Determination of the share of Y replaced by Sc yielding a specified volume per atom for YAg (CsCl type)

The question is at which share of Y replaced by Sc the volume per atom of YAg (CsCl type) comes to 20.314 Å³, within 0.200 Å³. It was answered by calculations with PBEsol using VASP. Runs are restricted to the settings 0, 25, 50, 75 and 100 %.

A first run was made at 100 % and gave 19.366 Å³. With the first run placed at the end of the range and its value found to be too low, the settings on one side were excluded. The calculation at 50 % followed and gave 21.197 Å³. A straight line through the last two runs reaches the target at about 74 %. The nearest available setting, 75 %, gave 20.283 Å³. With this, the target was reached to within the tolerance after three runs in total.